Of 13 crystals of space group P4/mmm that contain lead, one was sought with a mean nearest-neighbour distance of 3.0878 Å, within 0.0400 Å. The mean nearest-neighbour distance was calculated candidate by candidate, using PBEsol in VASP.

Known beforehand, the mean atomic mass of each candidate is listed below.

| candidate | mean atomic mass (u) |
|---|---|
| NbAlPb2O6 | 63.0 |
| TiTaPb2O6 | 73.9 |
| Cd7Pb | 124.3 |
| Pb4TeSe2S | 143.3 |
| AlPb2SbO6 | 65.9 |
| Pb2SeS | 131.4 |
| CaTa3Pb2O9 | 76.1 |
| Nb2SnPb3O9 | 71.3 |
| InPbS2 | 96.5 |
| Ca2ZrPbO6 | 47.5 |
| NbSnPb2O6 | 72.2 |
| ScPbSe2 | 102.5 |
| MgPb3O4 | 88.7 |

The next candidate was chosen using earlier results for crystals of space group P4/mmm that contain lead, in which a higher mean atomic mass mostly came with a larger mean nearest-neighbour distance. First candidate: InPbS2. Its mean nearest-neighbour distance came out as 2.8788 Å. Too low, so a crystal with a higher mean atomic mass was taken next: ScPbSe2 (mean atomic mass 102.5 u). It gave 2.8915 Å. Result too low. Moved to a higher mean atomic mass with Cd7Pb (124.3 u): 3.0937 Å. The value fell within the tolerance, so the search ended with this crystal.